A series of rVV10 calculations with the unnamed code was used to identify the biaxial strain in the (001) plane at which the maximum zone-centre phonon frequency without LO shift of SnO (Pmn2_1) comes to 466.4 cm⁻¹, within 0.6 cm⁻¹. Calculations are available only at the following settings: -2, -1, 0, +1 and +2 %.

The search started at +2 % with a result of 460.9 cm⁻¹. A value below the target at the limiting setting restricted the search to the settings on the opposite side. Accordingly, +1 % was chosen for the second run, and it gave 461.8 cm⁻¹. The last step went in the right direction but not far enough, so the next run was made further on, at 0 %. It gives 463.5 cm⁻¹. A linear estimate from the last two results places the target near -1.7 %. At the closest available setting, -2 %, we obtain 471.9 cm⁻¹. Drawing a straight line through the two most recent runs gives an estimate of about -0.7 %. The nearest setting available is -1 %, which yields 466.7 cm⁻¹. With the target of 466.4 cm⁻¹ reproduced within the tolerance, the search is complete.